This search concerns TaMo (CsCl type). We want the biaxial strain in the (111) plane at which its mean nearest-neighbour distance is 2.760 Å, within 0.002 Å. All runs use vdW-DF-cx in SIESTA. You can run the calculation at 0, +0.5, +1 and +1.5 %, but at no other setting.

Run 1 is at 0 %. We get 2.775 Å. The first run used the setting at one end of the range, and its value is too high. Only settings on one side are left. The next run uses +0.5 %. It gives 2.760 Å. This lies within the tolerance. The search took two runs.